The task is to locate the biaxial strain in its plane at which ZrTi2SnS8 (single layer) reaches a minimum direct gap of 1.023 eV, with a tolerance of 0.010 eV. Calculations were done with MS2 in GPAW. All geometries come from an earlier relaxation with PBEsol. Runs are available only at 0, +1, +2 and +4 %.

At 0 %, the starting point, the result is 0.857 eV. Run one was made at the end of the range and returned too low a value. That leaves settings on one side only. +1 % comes next and gives 0.942 eV. A straight line through the last two runs reaches the target at about +2.0 %. The nearest available setting is +2 %, which gives 1.018 eV. That is within tolerance of the target, so the search stops here.